The aim is to find, among 15 crystals of two elements, a crystal with a mean nearest-neighbour distance of 2.791 Å, to within 0.010 Å. Each candidate is calculated in turn with EAM in LAMMPS 22 Jul 2025. The table shows the mean atomic mass, which is known for all candidates.

| candidate | mean atomic mass (u) |
|---|---|
| Ag3Pd (P-6m2) | 107.51 |
| TaPd (CsCl type) | 143.69 |
| ZrAg5 (F-43m) | 105.10 |
| Co5Pd3 (P-6m2) | 76.74 |
| AlCo3 (Immm) | 50.95 |
| FeCo2 (I4/mmm) | 57.90 |
| NiCu3 (P6_3/mmc) | 62.33 |
| CoPt2 (I4/mmm) | 149.70 |
| Fe6Co (C2/m) | 56.29 |
| TaW3 (R-3m) | 183.12 |
| TiW (Imma) | 115.85 |
| TiMo4 (Fmmm) | 86.33 |
| CoAg3 (Pmm2) | 95.64 |
| TaW (P4/nmm) | 182.39 |
| CoAg4 (I4/m) | 98.08 |

Earlier results for crystals of two elements show that those with a higher mean atomic mass mostly have a larger mean nearest-neighbour distance. I use this to guide the choice.

The search begins with ZrAg5, with a mean nearest-neighbour distance of 2.839 Å. That is too high, so I turn to a crystal with a lower mean atomic mass: CoAg3, at 95.64 u. It gives 2.778 Å. From a straight line through the two latest results, the target lies near a mean atomic mass of 97.66 u. CoAg4, with 98.08 u, is closest and gives 2.795 Å. That puts it within the tolerance of the target, so this is the crystal sought, found after three runs.